We want to find the strain along [010] under uniaxial stress at which TiMo2 (Fmmm) has a mean nearest-neighbour distance of 2.6952 Å, to within 0.0020 Å, using PET-OMAD-S in UPET 0.3.1. Only the settings -2, -1, 0, +1 and +2 % are available for runs, so the search is limited to these.

Starting from 0 %, the result is 2.6726 Å. This is too low, and a single run does not tell us which way to go, so a second run is made at +2 %. It gives 2.6508 Å.

A straight line through the last two runs reaches the target at about -2.1 %. The nearest available setting is -2 %, and it gives 2.6958 Å. The result is within the tolerance, which completes the search after three runs.